Determination of the biaxial strain in the (001) plane that yields a prescribed maximum zone-centre phonon frequency without LO shift in WMoS4 (Pm)

The aim is a maximum zone-centre phonon frequency without LO shift of 455.9 cm⁻¹ for WMoS4 (Pm), with a tolerance of 0.5 cm⁻¹. The required biaxial strain in the (001) plane is located by a series of PBE+D3(BJ) calculations in VASP. The settings considered here are restricted to -1, -0.5, 0, +0.5 and +1 %.

At −0.5 %, a value of 453.9 cm⁻¹ is obtained. The value is too low. To determine which way the setting should be changed, a further run is performed at +0.5 %, which gives 449.2 cm⁻¹. A straight line through the last two runs reaches the target at about −0.93 %. The nearest available setting, −1 %, gives 456.2 cm⁻¹. The result is therefore sufficiently close to the target of 455.9 cm⁻¹, and no further runs were needed.